# Dependence of the elastic constant C12 of TiSiC2 (R3m) on biaxial strain in the (0001) plane

This experiment determines, with PBEsol in Quantum ESPRESSO, the biaxial strain in the (0001) plane at which TiSiC2 (R3m) has an elastic constant C12 within 1.00 GPa of 95.99 GPa. Calculations can be carried out at the following settings only: -0.75, 0, +0.75 and +1.5 %.

Starting at -0.75 %, the calculation yields 122.27 GPa. The first run used an end setting of the range and its result was too high, so only settings on one side remain. The next is 0 %, which gives 112.89 GPa. On a linear estimate the target lies at about +1.35 %. Of the settings available, +1.5 % is nearest. It gives 95.78 GPa. At +1.5 %, with 95.78 GPa, the target is met. The search took three runs.